Find the thickness of a film with (10-10) faces that brings the work function of Ta2GaC (P6_3/mmc) to 4.284 eV within 0.002 eV. Calculations use PBEsol in GPAW 26.7.0. We may carry out runs at 5.4, 8, 10.7 and 13.4 Å and at no intermediate or additional settings.

A first calculation at 5.4 Å yields 4.434 eV.

The first run, at the outermost setting, gave a value that is too high. With that, the search can only move in one direction. Next comes 10.7 Å, with a result of 4.283 eV. That lies within the tolerance, and the search is complete after two runs.